This section searches 14 crystals with the wurtzite structure for one with an effective hole mass of 0.67 mₑ to within 0.03 mₑ, calculating the effective hole mass of each candidate in turn with WC in FLEUR. The calculations used structures previously relaxed with PBEsol. For each candidate, the band gap from earlier calculations is as follows.

| candidate | band gap (eV) |
|---|---|
| MgSe | 2.5 |
| CdS | 1.1 |
| BeS | 3.5 |
| AlN | 4.1 |
| ZnS | 2.1 |
| SiC | 2.2 |
| MgTe | 2.4 |
| LiBr | 4.8 |
| MgS | 3.3 |
| GeC | 2.3 |
| BP | 0.9 |
| CdSe | 0.5 |
| BN | 5.0 |
| MgO | 3.4 |

In earlier results for crystals with the wurtzite structure, band gap and effective hole mass mostly rise together, with a larger band gap corresponding to a larger effective hole mass. Candidates are chosen accordingly.

The search begins with LiBr, for which the calculated effective hole mass is 1.05 mₑ.

Too high. Moving to a smaller band gap, MgSe (2.5 eV) is calculated next and gives 0.52 mₑ.

The straight line through the two latest results reaches the target near a band gap of 3.2 eV. The nearest candidate left is MgS, at 3.3 eV, which gives 0.68 mₑ.

This meets the target within the tolerance, and the search among the crystals ends here.